# Adjusting the pressure to obtain a given minimum direct gap in GaSb (zinc blende)

This section describes how I searched for the pressure at which the minimum direct gap of GaSb (zinc blende) equals 0.872 eV within 0.050 eV, with calculations at the r2SCAN+D4 level in VASP. Only 0, 2, 4, 6 and 8 GPa can be used as settings.

A first run at 0 GPa results in 0.494 eV.

The value from the first run, taken at an end of the range, was too low. The settings left to try all lie on the same side of it. Of these, 4 GPa is next, with a result of 0.979 eV.

Since the results at 0 GPa and 4 GPa bracket the target, the next run was at 2 GPa, between the two. It yields 0.752 eV.

Between the neighbouring settings 2 GPa and 4 GPa the result crosses the target of 0.872 eV, but neither run falls within the tolerance. Of the two, 4 GPa is closer, at 0.979 eV. Interpolating linearly, I estimate that the target would be reached at about 3.1 GPa.

Below, each run mentioned in the text appears in the order in which I performed it.

| pressure (GPa) | minimum direct gap (eV) |
|---|---|
| 0 | 0.494 |
| 4 | 0.979 |
| 2 | 0.752 |